## Screening of crystals with the fcc structure for a given elastic constant C11

We sought the crystal among 9 crystals with the fcc structure whose elastic constant C11 is 329.5 GPa, within 10.0 GPa. The elastic constant C11 was calculated for one candidate at a time with WC in GPAW 26.7.0. Earlier calculations provide the volume per atom for every candidate. These values are given in the following table.

| candidate | volume per atom (Å³) |
|---|---|
| Rh | 13.72 |
| Hf | 21.74 |
| Ni | 10.47 |
| Pd | 14.71 |
| Sc | 23.57 |
| Ti | 16.65 |
| Ir | 14.14 |
| Pt | 15.20 |
| Ru | 13.45 |

In earlier results for crystals with the fcc structure, crystals whose volume per atom is larger mostly have a lower elastic constant C11. We rely on this trend when selecting candidates. The first candidate was Sc, with an elastic constant C11 of 73.7 GPa. Since the value was below the target, we chose a crystal with a smaller volume per atom. The choice was Ti, at 16.65 Å³, which gave 140.0 GPa. With the result below the target, we turned to Ru, whose volume per atom of 13.45 Å³ is smaller. It yielded 511.7 GPa. A linear estimate based on the last two results points to a volume per atom of about 15.02 Å³. The next candidate was therefore Pt, at 15.20 Å³, which gave 341.8 GPa. The search ended without a match. Given the results so far and the rule that guided the search, the wanted crystal should have a volume per atom between 15.20 Å³ and 16.65 Å³. None of the untried candidates falls within this interval. The closest result was that of Pt, at 341.8 GPa.